## Tuning the strain normal to the plane of In3Au2PdSn6 (Cm) by biaxial strain in the (100) plane

Which biaxial strain in the (100) plane gives In3Au2PdSn6 (Cm) a strain normal to the plane of 1.151 %, within 0.200 %? Runs with PET-OMAD-S in UPET settle it. Runs are possible only at the following settings: -1.5, -0.75, +0.75 and +1.5 %.

First run: +0.75 %, result -1.050 %.

-0.75 % comes next, because a crystal that is stretched in a plane usually gets thinner across it and the value so far is too low. It gives 1.114 %. That result is close enough to 1.151 %. The search stops after two runs.